## Setting the share of Ti replaced by Zr to reach a chosen density in SrTiO3 (cubic perovskite)

The task is to set the share of Ti replaced by Zr so that the density of SrTiO3 (cubic perovskite) is 5.171 g/cm³, give or take 0.005 g/cm³. We use SevenNet-0+D3(BJ) calculations in SevenNet 0.13.0. The runs are limited to 0, 25, 50, 75 and 100 %.

The first run is at 75 %. It gives 5.148 g/cm³. The value is too low. With only one run, we do not know which direction helps. We try 50 % next and get 5.130 g/cm³. The result moved away from the target. We turn around and run at 100 %. It gives 5.174 g/cm³. This is within the tolerance, and the search is finished.

The table below lists all runs in the order they were made.

| share replaced (%) | density (g/cm³) |
|---|---|
| 75 | 5.148 |
| 50 | 5.130 |
| 100 | 5.174 |